Runs with PBE in VASP are made on 12 crystals of space group P3m1, one candidate at a time, to find one with a volume per atom of 14.76 Å³ to within 0.60 Å³.

Each candidate's mean atomic mass is already on hand and is given in the table below.

```
candidate    mean atomic mass (u)
InAg                       111.34
Al2Ga2PN3                   33.30
TiWCN                       64.43
Al2Ga4SbN5                  43.72
Zn2Cd2SeS3                  66.34
Fe2Co7Pd                    63.06
ZnCd3Se2S2                  78.08
Ge2Sn2Pb3C3                104.03
Si5Ge2SnC4                  37.70
AlBAs2                      46.91
V2AlCu                      48.10
Zn5Hg3Se8                   97.53
```

For crystals of space group P3m1, earlier data show a larger volume per atom mostly accompanying a higher mean atomic mass. That trend informs which candidate comes next.

The calculation for Al2Ga2PN3, the first candidate, gives 13.17 Å³. That is too low, so a crystal with a higher mean atomic mass is next: Si5Ge2SnC4, whose mean atomic mass is 37.70 u. It gives 14.65 Å³. This is the crystal we were looking for, so the search stops here.